The question here is what biaxial strain in the (111) plane brings the in-plane stress of Si3N4 (I-43d) to 6.397 GPa, to within 1.000 GPa. Calculations with PBEsol in VASP answer it. For this check, the available settings are -2.4, -1.2, +1.2 and +2.4 %, so the answer has to come from one of those.

Starting point −2.4 %, result −15.460 GPa. More stretching needs more tensile stress. Given that the value is too low, +1.2 % is the sensible next setting, and it gives 7.057 GPa. That meets the target of 6.397 GPa within the tolerance. The search is finished.